## Choosing the share of Ge replaced by C for Si3Ge5Sn2 (C2) to reach a set lattice parameter b

We want to find the share of Ge replaced by C at which Si3Ge5Sn2 (C2) has a lattice parameter b of 5.6904 Å, allowing a tolerance of 0.0100 Å. The calculations use r2SCAN in VASP. The available settings for this search are 0, 6.67, 10 and 20 %, so the answer has to be taken from these alone.

A first calculation at 10 % gives a value of 5.6578 Å. This is too low, and a single run does not show which way to go. A second run at 6.67 % gives 5.6930 Å. This lies within the tolerance, which completes the search. For reference, interpolation between the runs gives about 6.92 % as the setting for exactly 5.6904 Å.